Pressure and the maximum atomic spin moment of VPb2BiO6 (P4/mmm)

At which pressure does the maximum atomic spin moment of VPb2BiO6 (P4/mmm) reach 1.074 μB, within 0.007 μB? rev-vdW-DF2 calculations in VASP 6.6.1 are used to find out. The structures had been relaxed with PBEsol before these calculations. Runs are available only at 0, 3, 6 and 12 GPa.

We begin at 0 GPa and obtain 0.934 μB. The starting run, at the edge of the range, returned a value below the target. This leaves settings on a single side. The run with 3 GPa follows and yields 0.954 μB. Moving on in the same direction to 6 GPa gives 0.982 μB. The last step went the right way but not far enough, so the next run is at 12 GPa. It gives 1.077 μB. The value falls inside the tolerance, and the search ends here.